# A search of sheets that contain tellurium for a specified minimum direct gap

Which of 16 sheets that contain tellurium has a minimum direct gap of 0.355 eV, within 0.040 eV? We calculated the minimum direct gap with rev-vdW-DF2 in Quantum ESPRESSO, one candidate at a time.

Values of the mean nearest-neighbour distance from earlier calculations are collected for all candidates in the following table.

```
candidate                             form  mean nearest-neighbour distance (Å)
MoTe2              turned 180°, Te over Te                                2.731
Mo3TeSe5                          2 layers                                2.556
WTeSe                             4 layers                                2.618
Ge2TeSe                           2 layers                                2.683
WMoTeS3                       single layer                                2.463
PtTeSe                        single layer                                2.620
GeBi2Te4     parallel, Te over a deeper Te                                3.042
GaBi2SbTe6                    single layer                                2.928
AlTe                          single layer                                2.615
SnTe                          single layer                                2.951
Ge2Bi3SbTe8                       2 layers                                3.012
Bi2Te3                        single layer                                3.110
TiTe2                         single layer                                2.771
Pb2TeSe                       single layer                                2.954
ScGeBiTe4                     single layer                                2.957
SnSb2Te4                          2 layers                                3.078
```

For sheets that contain tellurium, earlier results indicate that the minimum direct gap is mostly smaller where the mean nearest-neighbour distance is larger. The search made use of this relation.

1. We began with TiTe2, for which the minimum direct gap is 0.473 eV.
2. Since the result is too high, GaBi2SbTe6, whose mean nearest-neighbour distance is larger at 2.928 Å, was calculated next, giving 0.670 eV.
3. The outcome for GaBi2SbTe6 does not follow the rule of thumb, suggesting that the mean nearest-neighbour distance accounts for only part of the variation. To lower the result, we selected a crystal with a larger mean nearest-neighbour distance: SnSb2Te4, at 3.078 Å. Its calculation yields 0.362 eV.

This crystal thus satisfies the target of 0.355 eV within the tolerance and is the one sought.